We vary the biaxial strain in the (001) plane for WSeS (Cm). The goal is a volume per atom of 17.88 Å³, within 0.05 Å³. The calculations use PET-OMAD-S+D3(BJ) in UPET. The calculations can be done only at -2, -1, 0, +1 and +2 %.

The first run is at 0 %. It gives 17.72 Å³. The last result was too low. The next step follows from the fact that stretching a crystal usually gives it more volume. We therefore try +1 %. The run gives 17.98 Å³. No setting meets the tolerance. The neighbouring settings 0 % and +1 % bracket the target of 17.88 Å³. The closest result comes from +1 % and is 17.98 Å³. A straight line between the two results gives about +0.6 % for the target.